Here the search runs over crystals, not settings: 13 crystals with the wurtzite structure, each calculated in turn with HSE06 in VASP 6.6.1, until one has an effective hole mass of 0.40 mₑ within 0.02 mₑ. From earlier calculations we already know the minimum direct gap for each candidate:

```
candidate  minimum direct gap (eV)
InP                           1.47
MgS                           4.53
MgSe                          3.64
CdTe                          1.54
ZnO                           2.47
ZnTe                          2.19
AlN                           5.64
CdSe                          1.57
GaN                           3.25
GaAs                          1.34
ZnS                           3.36
CdS                           2.20
BP                            3.64
```

Among crystals with the wurtzite structure, a larger minimum direct gap mostly goes with a larger effective hole mass, according to earlier results. This helps us choose.

Candidate one is CdSe, and its effective hole mass is 0.28 mₑ.

This lies below the target. A crystal with a larger minimum direct gap comes next, namely CdS (2.20 eV), and the result is 0.41 mₑ.

So this is the crystal we wanted, found after two runs.